Goal: an elastic constant C12 of 61.98 GPa, within 1.00 GPa, among 9 crystals of space group Fm-3m that contain sulfur. One candidate per run, calculated with PET-OMat-S in UPET.

Earlier calculations give the volume per atom of each candidate:

```
candidate  volume per atom (Å³)
Sr2FeSO6                   11.3
LaMgNi2S6                  18.4
Ba2SbAsS6                  25.0
BaLaNi2S6                  19.5
Sr2CoWS6                   21.0
CrMoS6                     24.1
SrLaNi2S6                  19.0
Sr2NiWS6                   20.9
LaNi2PbS6                  19.0
```

Within crystals of space group Fm-3m that contain sulfur, candidates with a larger volume per atom have mostly shown a lower elastic constant C12 in earlier results, which directs the selection.

Run 1: Sr2FeSO6, giving 109.53 GPa.

This is too high, so the next candidate has a larger volume per atom: BaLaNi2S6, with 19.5 Å³. It gives 60.20 GPa.

Too low. A candidate with a smaller volume per atom is next, SrLaNi2S6 (19.0 Å³), which gives 62.24 GPa.

The crystal therefore meets the target 61.98 GPa, which completes the search.